Screening of crystals of three elements by density

Among 16 crystals of three elements, a crystal with a density within 0.30 g/cm³ of 3.69 g/cm³ is sought. Each candidate is calculated in turn with MACE-MPA-0, using MACE 0.3.16.

The table below gives the known mean atomic mass of every candidate.

| candidate | mean atomic mass (u) |
|---|---|
| Hf4P3C (Pmmm) | 102.4 |
| ZrTiN2 (R-3m) | 41.8 |
| Lu2MgIn (Heusler) | 122.3 |
| In2NiS4 (spinel) | 59.5 |
| Ta3NbC2 (C2/m) | 110.0 |
| CoPdO2 (R-3m) | 49.3 |
| Mg4ZnSe5 (I4/m) | 55.7 |
| SmRuSi (P4/nmm) | 93.2 |
| Ge6SnC (Pm) | 70.8 |
| AlAgS2 (P3m1) | 49.7 |
| LiNbO3 (Amm2) | 29.6 |
| InCd2Pd (F-43m) | 111.5 |
| Si8GePb (R3m) | 50.5 |
| SiGe3O8 (P3) | 31.2 |
| CaPbSe2 (R-3m) | 101.3 |
| Ta2Hg2O7 (Fd-3m) | 79.6 |

Earlier results for crystals of three elements show that those with a higher mean atomic mass mostly have a higher density. This trend guides the choice of candidates.

The search begins with CoPdO2. Its density is 7.45 g/cm³. The value is too high, so we turn to LiNbO3, whose mean atomic mass is lower at 29.6 u. Its result is 3.75 g/cm³. The crystal matches the target value 3.69 g/cm³ within the tolerance, which ends the search.